This entry searches 8 crystals that contain niobium for one with an effective electron mass of 0.738 mₑ, within 0.050 mₑ. Candidates are calculated one by one with r2SCAN in VASP.

Known band gap, taken from earlier calculations, per candidate:

| candidate | structure | band gap (eV) |
|---|---|---|
| Mg2NbAlO6 | Fm-3m | 2.44 |
| NbCrO4 | Cmcm | 1.97 |
| LaY3Ta2Nb2O16 | C2 | 4.18 |
| Nb2GaInO8 | P2 | 3.64 |
| NbRuP | half-Heusler | 0.46 |
| NbRhPb | half-Heusler | 1.01 |
| K6NbVSe8 | R3 | 1.58 |
| NaLiNb2Se6 | Amm2 | 0.96 |

The choice follows a trend seen in earlier results for crystals that contain niobium. There, a larger band gap mostly means a larger effective electron mass.

Starting with K6NbVSe8 gives an effective electron mass of 1.412 mₑ. The result is above the target. NaLiNb2Se6 has a smaller band gap (0.96 eV) and is tried next. It gives 0.735 mₑ. This is the crystal searched for. The search ends.